The question for VO (rock salt) is which share of O replaced by N gives a density of 6.241 g/cm³ within 0.005 g/cm³. Runs with r2SCAN in the unnamed plane-wave code settle it. We can run the calculation at 0, 50, 75 and 100 %, but not at any other setting.

We start at 0 % and obtain 6.169 g/cm³. Run one was made at the edge of the available settings. Its value was too low, which leaves settings on one side only. Setting 50 % comes next and gives 6.223 g/cm³. The straight line through the last two results meets the target at roughly 67 %. Running at the nearest setting, 75 %, gives 6.244 g/cm³. With this, the target is met and the search is complete.